**Mg2Sn (antifluorite): finding the thickness of a film with (111) faces that gives the wanted ionisation energy**

At which thickness of a film with (111) faces does the ionisation energy of Mg2Sn (antifluorite) come to 3.695 eV, within 0.020 eV? We run revPBE calculations in GPAW 26.7.0 to find out. All structures have already been relaxed with PBE, and we use them as they are. We restrict the search to 3.9, 7.9, 11.8 and 15.7 Å, since the setup allows runs at these settings only.

The first result is 3.292 eV, at 11.8 Å.
Since the value is too low and one point gives no direction, we make a second run at 7.9 Å. It yields 3.438 eV.
Still short of the target, we push further to 3.9 Å, which gives 3.697 eV.
This falls within the tolerance, which completes the search in three runs.

For reference, the table below gives each run described so far, in the order of execution.

```
thickness (Å)  ionisation energy (eV)
11.8                            3.292
7.9                             3.438
3.9                             3.697
```